# Finding the share of Se replaced by Te at which HfSeS (P2_1/m) reaches a target mean nearest-neighbour distance

Calculations with PBE+D3(BJ) in VASP are used to find the share of Se replaced by Te at which the mean nearest-neighbour distance of HfSeS (P2_1/m) equals 2.5796 Å to within 0.0030 Å. Only the settings 0, 25, 50, 75 and 100 % were available for the runs.

A first run is made at 25 % and gives 2.5864 Å. One run does not reveal in which direction a lower value lies, so a second run is made at 0 %. The result is 2.5727 Å. Neither of the adjacent settings 0 % and 25 % meets the tolerance, although the target of 2.5796 Å lies between their results. The closest result belongs to 25 %, with 2.5864 Å. A linear estimate between the two puts the crossing at roughly 13 %.